This search covers 15 crystals of space group I4/mcm that contain oxygen. The goal is a volume per atom of 14.3 Å³, within 0.2 Å³. Candidates are calculated one at a time with PBE in VASP. The mean atomic mass is already known for each candidate. The table lists it.

```json
[
  {"candidate": "LuBiO3", "mean atomic mass (u)": 86},
  {"candidate": "MgGeO3", "mean atomic mass (u)": 29},
  {"candidate": "AlBiO3", "mean atomic mass (u)": 57},
  {"candidate": "ScInO3", "mean atomic mass (u)": 42},
  {"candidate": "MgMnO3", "mean atomic mass (u)": 25},
  {"candidate": "ScGaO3", "mean atomic mass (u)": 33},
  {"candidate": "RbBa4Sb3O", "mean atomic mass (u)": 113},
  {"candidate": "GaBiO3", "mean atomic mass (u)": 65},
  {"candidate": "SrMnO3", "mean atomic mass (u)": 38},
  {"candidate": "LuScO3", "mean atomic mass (u)": 54},
  {"candidate": "YAlO3", "mean atomic mass (u)": 33},
  {"candidate": "MgTiO3", "mean atomic mass (u)": 24},
  {"candidate": "PbZrO3", "mean atomic mass (u)": 69},
  {"candidate": "YGaO3", "mean atomic mass (u)": 41},
  {"candidate": "CaMnO3", "mean atomic mass (u)": 29}
]
```

Among crystals of space group I4/mcm that contain oxygen, a higher mean atomic mass mostly goes with a larger volume per atom. This is known from earlier results. It guides the choice of candidates. We start with ScGaO3. The result is 10.7 Å³. Too low. We move to a higher mean atomic mass and choose ScInO3 (42 u). The result is 13.1 Å³. The last result is too low. We therefore try LuScO3, whose mean atomic mass of 54 u is higher. This gives 13.3 Å³. This is too low. So we pick a crystal with a higher mean atomic mass: GaBiO3, with 65 u. It gives 12.0 Å³. Against the rule of thumb, GaBiO3 moved the result away from the target. So the mean atomic mass does not explain everything. The search continues. We are below the target. Next is PbZrO3, with a higher mean atomic mass of 69 u. Its result is 14.4 Å³. The tolerance is met. We have found the crystal we were looking for.